Selecting among crystals that contain arsenic by effective electron mass

We search 14 crystals that contain arsenic for an effective electron mass of 0.69 mₑ, allowing 0.03 mₑ. One candidate at a time is calculated with GLLB-SC in GPAW. The geometries are those obtained by relaxing each crystal with PBE. The band gap of every candidate is already known from earlier calculations. The table lists these values.

| candidate | structure | band gap (eV) |
|---|---|---|
| Al3As2PO12 | C2 | 7.274 |
| Ga2AsP | R3m | 1.400 |
| Zn2As3I | C2/c | 1.566 |
| AlGaAsP | R3m | 1.928 |
| Y3ZnTlAs2P2 | Cmm2 | 1.808 |
| TaNb2AsO10 | Pm | 3.157 |
| AlBAs2 | R3m | 0.762 |
| Al2GaAs3 | P3m1 | 1.679 |
| BaSrMg4As4 | P-3m1 | 2.385 |
| Al3InAs4 | P-43m | 2.142 |
| Ga4SbAsP2 | Pmm2 | 0.625 |
| AlIn2As3 | I-4m2 | 0.655 |
| AlAs | zinc blende | 2.589 |
| MgHfAs2 | I-42d | 2.261 |

For crystals that contain arsenic, earlier results link band gap and effective electron mass: where the band gap is larger, the effective electron mass is mostly larger. This trend guides the choice. For the first candidate, MgHfAs2, the result is 0.80 mₑ. Above the target: the next choice is Y3ZnTlAs2P2, with a smaller band gap of 1.808 eV, giving 0.71 mₑ. That meets the tolerance. The search ends here after two runs.